## Density of CoSi (P2_13) as a function of biaxial strain in the (001) plane

Using LDA in CP2K, I searched for the biaxial strain in the (001) plane at which CoSi (P2_13) has a density of 6.93 g/cm³, within 0.01 g/cm³. Only the settings -0.5, 0, +0.5 and +1 % are open to calculation here.

The first run, at -0.5 %, gives 7.06 g/cm³.

The current value is too high. From physics, stretching a crystal usually lowers its density. The next setting is therefore 0 %, and there the value is 7.02 g/cm³.

Taking the last two runs and joining them by a straight line gives about +1.12 % for the target. Running +1 %, the closest available, gives 6.93 g/cm³.

With this result the search is finished, after three runs in total.